Calculations with PBEsol in Quantum ESPRESSO 7.5 are used to find the thickness of a film with (001) faces at which PtRu2 (Immm) has a density of states near the Fermi level of 1.28 states/eV per atom, to within 0.02 states/eV per atom. Calculations are available for 4.1, 8.2, 12.2 and 16.3 Å only.

At 8.2 Å, the first run yields 1.59 states/eV per atom. The value is too high. Since one run does not show which way to go, a second run is made at 16.3 Å, giving 1.27 states/eV per atom. This meets the target: at 16.3 Å, 1.27 states/eV per atom is obtained, after two runs in all.